This search looks for the biaxial strain in the (0001) plane that gives ReMoSeS3 (P3m1) a density of states near the Fermi level of 0.364 states/eV per atom, within 0.008 states/eV per atom. Each run is a calculation with PBE+D3(BJ) in VASP 6.6.1. Runs were possible at a fixed set of values, namely -3, -2, -1 and 0 %.

A first run at 0 % returns 0.407 states/eV per atom.

The first result, from an end of the range, was too high. All remaining settings lie on one side of it. The next choice is −1 %. That run returns 0.359 states/eV per atom.

The value falls within the tolerance. With two runs, the search is complete.